Using PBEsol in Quantum ESPRESSO 7.5, we will search for the share of P replaced by N at which the density of ZrP (rock salt) comes to 7.0 g/cm³, allowing a deviation of 0.1 g/cm³. For this question, the allowed settings are 0, 25, 50, 75 and 100 %. A run at any other setting is not possible.

Starting at 75 %, the result is 6.8 g/cm³. The value is too low. To learn which way to move, we need a second point, so we run at 100 % and get 7.4 g/cm³. Neighbouring settings 75 % and 100 % bracket the target of 7.0 g/cm³, yet neither comes within the tolerance, so no setting works here. Of the two, 75 % comes closest, giving 6.8 g/cm³. Drawing a straight line between the two results, we would reach the target at about 83 %.